The goal is a uniaxial stress of 10.81 GPa, within 1.00 GPa, for Sc4AlN5 (R-3m). The setting to adjust is the strain along [0001] under uniaxial stress, and each run uses PET-MAD-S 1.6 in UPET. For this exercise, the available settings are limited to -2.4, -1.2, +1.2 and +2.4 %.

The first run, at -1.2 %, gives -5.24 GPa. So far the result is too low, and it is known that more stretching needs more tensile stress. The search therefore continues with +2.4 % and obtains 10.34 GPa. With this, the result is within the tolerance and we stop after two runs.